# Search among crystals of space group R3 for a target band gap

The aim was to find, among 14 crystals of space group R3, one whose band gap is 2.8 eV to within 0.2 eV. I used LDA in GPAW and calculated one candidate at a time. Before the calculations, the crystal structures had been relaxed with PBEsol. The known mean atomic mass of the candidates is as follows.

```
candidate	mean atomic mass (u)
AlGa2N3	34.74
CsCdN3O6	34.85
BaTiFe2O6	39.29
ZnCdGePbO6	55.36
ScFe2BiO6	46.16
ScGaIn2O6	44.03
Hf3Sn3N8	71.69
Mg2Zn3CdO6	37.76
LiCuIr2O6	55.09
Lu2ScAlO6	51.79
LuAl3O6	35.19
ScGa3O6	35.01
NaHgAs3O6	49.49
ZnCdGeSnO6	46.51
```

For crystals of space group R3, earlier results indicate that a higher mean atomic mass mostly goes with a smaller value of band gap, and I chose the candidates with this in mind. For the first candidate, ScFe2BiO6, the band gap is 0.6 eV. That is too low, so I turned next to a crystal with a lower mean atomic mass: CsCdN3O6, whose mean atomic mass is 34.85 u. It gives 2.2 eV. Too low, so I looked for a lower mean atomic mass and took AlGa2N3 (34.74 u). The result is 2.7 eV. This is the crystal sought, with a value that matches 2.8 eV within the tolerance.